Among 9 crystals that contain aluminium, which one reaches a minimum direct gap of 4.3 eV within 0.1 eV? The minimum direct gap is calculated for a single candidate at a time, using WC in GPAW 26.7.0. The table below gives the mean nearest-neighbour distance for each candidate, as obtained in earlier calculations.

```
candidate,mean nearest-neighbour distance (Å)
AlGa2Sb3 (I-4m2),2.65
CsAlS2 (Fd-3m),2.70
AlIn3As4 (P-43m),2.53
CsAlO2 (Fd-3m),2.17
LiAlSe2 (I-42d),2.44
GaAlN2 (P-4m2),1.92
Al2AsP (R3m),2.39
GaAlAs2 (P-4m2),2.46
CsAlSe2 (Fd-3m),2.85
```

For crystals that contain aluminium, earlier results suggest that the minimum direct gap is mostly smaller where the mean nearest-neighbour distance is larger. We let this guide the search.

Our first choice is GaAlAs2. Its minimum direct gap is 1.0 eV.

That is too low, so next comes a crystal with a smaller mean nearest-neighbour distance: CsAlO2, whose mean nearest-neighbour distance is 2.17 Å. It gives 4.3 eV.

This crystal meets the target of 4.3 eV within the tolerance, which ends the search after two runs.